The task is to pick from 13 crystals that contain platinum the one whose volume per atom comes within 0.600 Å³ of 14.195 Å³. Calculations with PET-OMat-S in UPET 0.3.1 are run for one candidate at a time. For each candidate we already know the mean atomic mass, as shown in the following table.

```
candidate	mean atomic mass (u)
Ni2CuPt (P-6m2)	94
TaInPt (half-Heusler)	164
PtPb3TeSe3 (P4/mmm)	148
VPt4 (I4/m)	166
Zn4CdAu2Pt (R-3m)	120
BaPtGe (P2_13)	135
MnNi9Pt2 (Cmmm)	81
Pt2Sn2SeS7 (Cm)	78
Fe3Ni3Pt2 (P4mm)	92
Al6CuPt3Rh2 (Cmmm)	85
PtTeS (P3m1)	118
NiPdPtRu3 (Pmm2)	111
Co4NiPt3B4 (Amm2)	77
```

To guide the choice, we use what earlier results for crystals that contain platinum show, namely that a higher mean atomic mass usually comes with a larger volume per atom.

We start with PtTeS, for which the calculation gives 22.064 Å³.

The value lies above the target, so the next candidate should have a lower mean atomic mass. We take Co4NiPt3B4, with 77 u, and obtain 10.257 Å³.

A straight line through the last two results puts the target at a mean atomic mass of about 91 u. Of the candidates left, Fe3Ni3Pt2 comes nearest with 92 u, and it gives 12.516 Å³.

From a linear estimate through the last two results, the target should lie at a mean atomic mass near 103 u. Of the candidates still open, NiPdPtRu3 at 111 u is nearest. It gives 13.867 Å³.

This is the crystal we were looking for, and it took four runs to find it.